My goal was to find, among 8 crystals with the spinel structure, one whose minimum direct gap comes to 4.15 eV within 0.10 eV. I ran PBE0@PBE calculations in GPAW for one candidate at a time. Before these calculations I had relaxed the crystal structures with PBEsol.

The mean atomic mass is already known for every candidate, and I list it below.

| candidate | mean atomic mass (u) |
|---|---|
| Ga2CdO4 | 45.12 |
| MgAl2O4 | 20.32 |
| CdAl2O4 | 32.91 |
| ZnGa2O4 | 38.40 |
| MgGa2O4 | 32.54 |
| ZnIn2O4 | 51.29 |
| ZnAl2O4 | 26.19 |
| MgAl2Se4 | 56.31 |

I chose with one rule in mind: for crystals with the spinel structure, earlier results show the mean atomic mass and the minimum direct gap mostly move in opposite directions, so a higher mean atomic mass points to a smaller minimum direct gap.

I began with MgAl2Se4 and found a minimum direct gap of 3.32 eV. That was too low. I tried ZnIn2O4 next, with a mean atomic mass of 51.29 u, which is lower, and found 3.60 eV. Joining the last two results with a straight line, I expected the target at a mean atomic mass of roughly 41.43 u. So I took ZnGa2O4 (38.40 u) and got 5.18 eV. The last two points, on a straight line, suggest a mean atomic mass of about 46.80 u. Among those left, Ga2CdO4 is nearest with 45.12 u. It came out at 4.01 eV. I've now made four runs in total and found no crystal that fits. Given the rule I followed in choosing candidates, the results point to a mean atomic mass somewhere from 38.40 u to 45.12 u, yet no remaining candidate sits in that interval. Ga2CdO4 came nearest, with 4.01 eV.